Which biaxial strain in the (001) plane gives PbBr2 (Cmce) a mean nearest-neighbour distance of 3.045 Å, within 0.001 Å? Runs with rev-vdW-DF2 in Quantum ESPRESSO 7.5 settle the question. Calculations are available only at the following settings: -1, -0.5, +0.5 and +1 %.

A first run is made at +1 %. It gives 3.057 Å. The result is too high, and because stretching a crystal usually moves its atoms apart, the next setting is +0.5 %. It yields 3.054 Å. A linear estimate from the last two runs points to about −1.00 %. The closest setting available is −1 %, which gives 3.045 Å. With this value inside the tolerance, the search is complete after three runs.